# Selection of a crystal by minimum direct gap from crystals of space group P2/c

One candidate at a time, PBEsol calculations in ABINIT give the minimum direct gap of 10 crystals of space group P2/c, until one reaches 3.380 eV within 0.100 eV. The volume per atom of each candidate is known from earlier calculations:

| candidate | volume per atom (Å³) |
|---|---|
| YTaSe4 | 24.20 |
| NbInO4 | 12.05 |
| NbGaO4 | 10.58 |
| TaGaO4 | 10.57 |
| ScNbO4 | 11.49 |
| TaAlO4 | 9.99 |
| YTaO4 | 12.04 |
| YTaS4 | 21.05 |
| TaInO4 | 12.04 |
| NbAlO4 | 9.99 |

In crystals of space group P2/c, earlier results link a larger volume per atom mostly to a smaller minimum direct gap. This trend guides which candidate comes next.

YTaSe4 comes first and gives 0.688 eV.

The value is below the target. A candidate with a smaller volume per atom, YTaO4 at 12.04 Å³, gives 4.501 eV.

Too high, so we move to a larger volume per atom: YTaS4, with 21.05 Å³, gives 1.199 eV.

Since the value falls short of the target, NbInO4 follows, with a smaller volume per atom (12.05 Å³) and a result of 3.402 eV.

With the target of 3.380 eV met within tolerance, this crystal ends the search. In total, four runs were made.